Among 14 crystals that contain carbon, we look for one with a minimum direct gap of 9.6 eV within 0.3 eV, calculating the minimum direct gap with G0W0@PBE in VASP for one candidate at a time. The crystal structures come from an earlier relaxation with r2SCAN.

For all candidates, the mean atomic mass is known in advance, as the following table shows.

| candidate | structure | mean atomic mass (u) |
|---|---|---|
| MgCN2 | R-3m | 16.08 |
| SiC | zinc blende | 20.05 |
| CaCN2 | R-3m | 20.03 |
| ZrSiC2 | P3m1 | 35.83 |
| CaC2 | I4/mmm | 21.37 |
| HfSiC2 | R3m | 57.65 |
| Si2CO6 | C2 | 18.24 |
| CO2 | P6_422 | 14.67 |
| SiC | Cm | 20.05 |
| SiC | P3m1 | 20.05 |
| GeCO4 | F-43m | 24.77 |
| HfC | zinc blende | 95.25 |
| Mg4CBr4 | I4/mmm | 47.65 |
| HfSiC2 | P3m1 | 57.65 |

Among crystals that contain carbon, a higher mean atomic mass mostly goes with a smaller minimum direct gap, according to earlier results. The search uses this to pick the next candidate. Our first calculation, for HfC, gives a minimum direct gap of 0.6 eV. The value falls short of the target, so we move to GeCO4, whose mean atomic mass of 24.77 u is lower. It gives 6.9 eV. We continue with CO2, whose mean atomic mass is lower at 14.67 u, because the last result is too low. This yields 9.4 eV. This crystal meets the target of 9.6 eV, and the search stops.